**Selecting from crystals of space group R-3c that contain oxygen by band gap**

The question here is which of 11 crystals of space group R-3c that contain oxygen has a band gap of 5.349 eV, within 0.050 eV. The band gap is calculated one candidate at a time with PBE0@PBE in GPAW. These calculations start from structures that had previously been relaxed with PBE. The following table lists the candidates together with their known mean atomic mass.

| candidate | mean atomic mass (u) |
|---|---|
| LiTaO3 | 47.2 |
| CdCO3 | 34.5 |
| YGaO3 | 41.3 |
| ZnCO3 | 25.1 |
| Ca4HfO6 | 39.5 |
| YAlO3 | 32.8 |
| Sr3LiNbO6 | 41.7 |
| Sr4HfO6 | 56.8 |
| HfPb4O6 | 100.3 |
| Ba4HfO6 | 74.9 |
| Sr3LiTaO6 | 49.7 |

The choice of candidates is guided by earlier results for crystals of space group R-3c that contain oxygen, in which a higher mean atomic mass mostly came with a smaller band gap.

A first calculation, for HfPb4O6, yields 3.113 eV. That is below the target, so we choose Sr4HfO6, whose mean atomic mass of 56.8 u is lower. It gives 6.083 eV. A straight line through the last two results places the target at a mean atomic mass of about 67.6 u. The closest remaining candidate is Ba4HfO6 (74.9 u), which gives 5.372 eV. The search is complete after three runs, with this crystal as the result.